# Crystals that contain antimony screened for a target bulk modulus

Which of 13 crystals that contain antimony has a bulk modulus of 57 GPa, within 2 GPa? To answer this, the bulk modulus was calculated for one candidate at a time with PET-OMAD-S in UPET. Earlier calculations provide the volume per atom of each candidate, as given in the table below.

```
candidate      structure  volume per atom (Å³)
Al4SbAs2P             Pm                 23.62
Ga4In3Sb2As5         R3m                 26.76
Al6Sb5As              Pm                 28.01
KSnSb             P6_3mc                 35.57
AlBSbP               R3m                 19.20
AuSb2               Pa-3                 24.76
Al6SbAs2P3          P3m1                 22.52
AlGaIn2Sb2As2         Pc                 28.46
InBSb2              P3m1                 25.04
Ga6InSb7             R3m                 29.37
InB3Sb4              R3m                 21.22
Ga4Sb3P             Amm2                 26.23
KNa5Sb2             P3m1                 30.90
```

The choice of candidates was guided by earlier results for crystals that contain antimony, in which those with a larger volume per atom mostly show a lower bulk modulus.

Calculation starts with Al6Sb5As, which gives 53 GPa.

Below target. Next is Ga4In3Sb2As5, chosen for its smaller volume per atom (26.76 Å³), with the result 52 GPa.

The result for Ga4In3Sb2As5 moved away from the target, contrary to the rule of thumb, so the volume per atom is evidently not all that counts. Since the value is below the target, the next choice is Ga4Sb3P, whose volume per atom is smaller at 26.23 Å³. The result is 54 GPa.

Since the value falls short, a candidate with a smaller volume per atom comes next. That is InBSb2 (25.04 Å³), which gives 56 GPa.

This matches 57 GPa within the tolerance, and the search ends with this crystal.